This section determines the pressure for which the change in volume per atom of MoS2 (R3m) is −1.04 % within 0.10 %. All runs use PBE+D3(BJ) in VASP. Runs are available at 0.5, 1, 1.5 and 2 GPa and at no intermediate or further settings.

At 1 GPa, the first calculation gives −1.88 %. Because the value is too low and one point does not give the direction, the next run is at 0.5 GPa. The result is −1.00 %. This is sufficiently close to the target of −1.04 %, so the search ends after two runs.